### Finding the biaxial strain in the (100) plane that gives InAlSb2 (Pmn2_1) a target volume per atom

This search asks at which biaxial strain in the (100) plane the volume per atom of InAlSb2 (Pmn2_1) reaches 33.85 Å³, within 0.07 Å³. PBE calculations in CP2K 2026.2 answer it. A run is possible at -1.5, -0.75, 0, +0.75 and +1.5 %, and at no setting in between or beyond.

The search begins at 0 %, which gives 33.35 Å³. The value so far is too low. Since stretching a crystal usually gives it more volume, the search moves to +0.75 %, which gives 33.70 Å³.

We keep the direction and extend the step to +1.5 %, which returns 34.06 Å³. Between +0.75 % and +1.5 % the result passes the target of 33.85 Å³, but both values stay outside the tolerance and no further setting is available. The best result is 33.70 Å³, at +0.75 %. A straight line through the two results reaches the target at about +1.06 %.